The biaxial strain in the (001) plane is varied until the volume per atom of ZnCdPb6Se8 (P2/m) equals 27.9 Å³ to within 0.1 Å³. Each run is a calculation with PBE in GPAW. The set of admissible settings is restricted to -3, -1.5, 0, +1.5 and +3 %.

The search begins at -3 %, where the result is 27.0 Å³. With the value too low, the relation that stretching a crystal usually gives it more volume determines the side on which to continue. The run at -1.5 % returns 27.4 Å³.

On a linear estimate from the last two runs, the target lies near +0.4 %. The closest setting available is 0 %, and the result there is 27.9 Å³. The result matches the target within the tolerance, and the workflow stops after three runs.